Aim: among 16 crystals that contain nitrogen, find one with a band gap of 4.90 eV, within 0.20 eV. Candidates are calculated one by one with RPBE in VASP. Crystal structures were relaxed with PBEsol before these calculations.

Known in advance for every candidate is its mean atomic mass, given here.

\begin{tabular}{lr}
\hline
candidate & mean atomic mass (u) \\
\hline
InAlN2 (Pmc2\_1) & 42.5 \\
ScInN2 (C2/m) & 46.9 \\
Si3N4 (P31c) & 20.0 \\
InAlN2 (P3m1) & 42.5 \\
Lu3InN4 (C2/m) & 87.0 \\
Ge2SiN4 (P2\_1/m) & 32.8 \\
Zr8C3N5 (C2/m) & 52.2 \\
Hf4NbN5 (I4/mmm) & 87.7 \\
Ti2Nb2CN3 (Pmmm) & 41.9 \\
Ge3N4 (P6\_3/m) & 39.1 \\
KTiCuN2 (P-4m2) & 35.7 \\
MgSiN2 (R-3m) & 20.1 \\
HfTiN2 (P-6m2) & 63.6 \\
ScAlN2 (P3m1) & 25.0 \\
GaInN2 (P3m1) & 53.1 \\
Sc5GaN6 (C2/m) & 31.5 \\
\hline
\end{tabular}

Earlier results for crystals that contain nitrogen show that those with a higher mean atomic mass mostly have a smaller band gap. This guides the choice here, though the rule is drawn from crystals that contain nitrogen only.

1. For ScInN2, the first candidate, the band gap is 1.53 eV.
2. The result falls short. Choosing a lower mean atomic mass leads to Si3N4 (20.0 u), which gives 4.77 eV.

That result meets the target of 4.90 eV, and the search stops after two runs.